Let's search 16 crystals of space group P2_1/m for one whose band gap comes to 4.47 eV, within 0.20 eV, calculating one candidate at a time with HSE06 in VASP. For the structures, we used ones already relaxed with PBEsol, a separate method from the one used here.

Here is the mean atomic mass of each candidate, which is already known:

| candidate | mean atomic mass (u) |
|---|---|
| WMoO6 | 47 |
| Na2NiO2 | 27 |
| ZrHfO4 | 56 |
| CdBiBrO2 | 87 |
| BaTeO3 | 63 |
| HfMoS3 | 74 |
| CrCdO2 | 49 |
| In2BiSb | 140 |
| Ta2Se3 | 120 |
| Sn2SeS | 87 |
| Hf2VN3 | 75 |
| SrSnO2 | 60 |
| KHS | 24 |
| Ta2Te3 | 149 |
| ZrTiO4 | 34 |
| AgBi2S3Br | 100 |

So for crystals of space group P2_1/m, earlier results say the mean atomic mass and the band gap mostly move in opposite directions. A higher mean atomic mass tends to mean a smaller band gap, and we pick on that basis.

1. Starting with WMoO6, we get a band gap of 1.12 eV.
2. The result lies below the target. The next candidate therefore has a lower mean atomic mass, namely KHS at 24 u, and gives 4.57 eV.

So the search is over, since this crystal is the one being looked for.